Target: a band gap of 4.09 eV for ZnH6C2 (P2_1/c), with a tolerance of 0.02 eV. We vary the pressure and calculate each case with rVV10 in VASP 6.6.1. Only 0, 2, 4 and 8 GPa are possible settings for a run here.

At 2 GPa the result is 3.96 eV. This is below the target, and one run is not enough to know which way to move. At 0 GPa the result is 4.08 eV. That lands within the tolerance around the target 4.09 eV, and we stop.